This search looks among 8 point defects in crystals that contain selenium for one with a change in volume per atom of 3.2 %, within 0.1 %. Candidates are calculated one by one with PBE+D3(BJ) in GPAW. Earlier calculations give the distance to the site's neighbours of each candidate. The table lists these values.

```json
[
  {"candidate": "Sb2SeSI2", "crystal structure": "Pmn2_1", "defect": "Cd-doped, cell of 24 atoms", "mean distance to neighbours (Å)": 2.7083},
  {"candidate": "Mo2SeS3", "crystal structure": "Cm", "defect": "12.5% Ta", "mean distance to neighbours (Å)": 2.4697},
  {"candidate": "ZrHf2Se6", "crystal structure": "P-3m1", "defect": "P-doped, cell of 36 atoms", "mean distance to neighbours (Å)": 2.5494},
  {"candidate": "Ga2SeS", "crystal structure": "P3m1", "defect": "12.5% Zn", "mean distance to neighbours (Å)": 2.4018},
  {"candidate": "PtSeS", "crystal structure": "P3m1", "defect": "Al-doped, cell of 24 atoms", "mean distance to neighbours (Å)": 2.5235},
  {"candidate": "ZrHfSe2S2", "crystal structure": "Pm", "defect": "Br-doped, cell of 24 atoms", "mean distance to neighbours (Å)": 2.8049},
  {"candidate": "TaTeSe", "crystal structure": "R3m", "defect": "14.3% Bi", "mean distance to neighbours (Å)": 2.9202},
  {"candidate": "HfSeS", "crystal structure": "P3m1", "defect": "8.33% Cl", "mean distance to neighbours (Å)": 2.6847}
]
```

Earlier results for point defects in crystals that contain selenium show a trend. Those with a larger distance to the site's neighbours mostly have a larger change in volume per atom. We use this to guide the choice.

1. For Br-doped ZrHfSe2S2, the first candidate, the calculated change in volume per atom is 0.1 %.
2. This is under the target. Next is TaTeSe with 14.3% Bi, with a larger distance to the site's neighbours of 2.9202 Å. The result is 3.2 %.

This crystal is the one we looked for. The search ends here.